CP2K calculations with PBE guide the search. The target is a band gap of 1.772 eV for InP (zinc blende), within 0.040 eV. We vary the thickness of a film with (110) faces. The crystal structures come from an earlier relaxation with PBEsol. Our data set gives results at 4.2, 10.4, 16.6 and 22.9 Å only.

The first run, at 22.9 Å, gives 0.956 eV. With the first run placed at the extreme end of the range and its result too low, the search could only move in one direction. 16.6 Å was therefore tried next, giving 1.053 eV.

We are closer but not there. So we continue to 10.4 Å and get 1.089 eV. The change helps, but too little. The next run goes further, to 4.2 Å, and yields 1.796 eV. We are within the tolerance now, and the search stops after four runs.